**IrO2 (rutile) and strain along [110] under uniaxial stress: a step-by-step search for a wanted density**

The task is to find the strain along [110] under uniaxial stress at which IrO2 (rutile) has a density of 11.87 g/cm³, give or take 0.01 g/cm³. We use r2SCAN+SOC in the unnamed code and try one setting after another. Only -3, -2, -1 and 0 % are available as settings for the runs, and any answer must be chosen from among them.

At −2 %, the starting point of the search, the result is 11.80 g/cm³. Because the current value is too low, we need to push it the other way. Here a basic physical fact helps: stretching a crystal usually lowers its density. Following it, we choose −3 % and obtain 11.88 g/cm³. The result lies within the tolerance, which means the search is finished. Reaching 11.87 g/cm³ took two runs. Interpolating between the calculated points, we estimate that the value would be exactly 11.87 g/cm³ at roughly −2.87 %.